### Crystals of space group Pm-3m that contain hydrogen: picking one by its Young's modulus

Among 15 crystals of space group Pm-3m that contain hydrogen, we want the one that reaches a Young's modulus of 187.63 GPa, within 6.00 GPa. We compute the Young's modulus with PBEsol in VASP, one crystal after another. Here is the volume per atom for each candidate, taken from earlier calculations.

```
candidate  volume per atom (Å³)
K4H3Br                   27.840
Mg3AsH3                  16.798
Mg3H3N                   10.504
CsK3H4                   24.861
K4H3Cl                   25.622
KNa3H4                   16.160
Mg3SbH3                  20.196
AlFe3H                    9.616
K4H3I                    31.802
Mg3PH3                   15.675
Cs3KH4                   29.056
K4HBr3                   33.480
Cs3RbH4                  29.738
Cs4H3F                   29.001
CsRb3H4                  27.435
```

We lean on a trend from earlier results. In crystals of space group Pm-3m that contain hydrogen, the ones with a larger volume per atom mostly show a lower Young's modulus, and that tells us where to look. The first candidate is K4H3Cl, which gives 26.05 GPa. That lands too low. We choose Mg3H3N, which has a smaller volume per atom of 10.504 Å³, and get 169.92 GPa. The result is below the target, so we go for a smaller volume per atom. With AlFe3H, at 9.616 Å³, we get 185.03 GPa. So this is the crystal we are looking for, and we stop after three runs.